Search for the biaxial strain in the (001) plane that gives CoCu3 (Pmmm) a target volume per atom

At which biaxial strain in the (001) plane does the volume per atom of CoCu3 (Pmmm) come to 11.817 Å³, within 0.020 Å³? Calculations with PBE, run in SIESTA, are used to answer this. The available settings are limited to 0, +1, +2 and +3 %.

A first run at +2 % gives 11.974 Å³. So far the result is too high. It is known that stretching a crystal usually gives it more volume. The next setting was therefore 0 %, which gave 11.661 Å³. A straight line through the two latest results meets the target at about +1.0 %. The setting +1 % is taken as nearest and gives 11.814 Å³. With this, the target of 11.817 Å³ is matched within the tolerance. The search ends here.